Screening crystals of space group P-6m2 for a set Fermi velocity

Candidate by candidate, r2SCAN calculations in VASP 6.6.1 test 12 crystals of space group P-6m2 for a Fermi velocity within 0.20 ×10⁵ m/s of 6.73 ×10⁵ m/s. A prior relaxation with PBE fixes the crystal structures used here.

The search can draw on the mean atomic mass, known for all candidates and listed below.

| candidate | mean atomic mass (u) |
|---|---|
| Ti2NCl | 36.3 |
| VMoN2 | 43.7 |
| BaPbP | 125.2 |
| HfCrN2 | 64.6 |
| Hf2NCl | 101.6 |
| MgCuO2 | 30.0 |
| LiLaAg | 84.6 |
| InAgAu2 | 154.2 |
| MnCo3 | 57.9 |
| Zr2NCl | 58.0 |
| Nb2AsP | 72.9 |
| LaNiAg | 101.8 |

In earlier results for crystals of space group P-6m2, candidates whose mean atomic mass is higher mostly have a Fermi velocity that is higher. This guides which one the search tries.

1. The first candidate is HfCrN2, and its Fermi velocity comes out at 1.55 ×10⁵ m/s.
2. Too low. We turn to InAgAu2, whose mean atomic mass is higher at 154.2 u, and obtain 10.84 ×10⁵ m/s.
3. Drawing a straight line through the latest two points, we expect the target at a mean atomic mass of about 114.6 u. BaPbP, with 125.2 u, is the nearest choice and returns 6.35 ×10⁵ m/s.

For a crystal that meets the target of 6.73 ×10⁵ m/s, the results and the search rule call for a mean atomic mass from 125.2 u to 154.2 u. That is where the search stops, because no untried candidate falls in the range. The closest value so far, 6.35 ×10⁵ m/s, belongs to BaPbP.